Tuning the mean nearest-neighbour distance of GeBi2Te2Se2 (single layer) through the strain along the line at right angles to a shortest lattice vector under uniaxial stress

The aim of this part of the work was to locate the strain along the line at right angles to a shortest lattice vector under uniaxial stress for which the mean nearest-neighbour distance of GeBi2Te2Se2 (single layer) equals 2.9120 Å within a tolerance of 0.0002 Å. The calculations were carried out with PET-OMAD-S in UPET. Since runs are possible only at -2, -1, 0, +1 and +2 %, the answer is restricted to these values.

The search started from 0 %, which gives a value of 2.9107 Å. It is known that stretching a crystal usually moves its atoms apart. As the current result was too low, this pointed to +2 % as the next setting, and the run there gave 2.9125 Å. From a linear estimate through the previous two runs, the target should lie at about +1.4 %. The closest setting that can be used is +1 %, and it gives 2.9119 Å. This value lies within the tolerance, so the search was complete after three runs.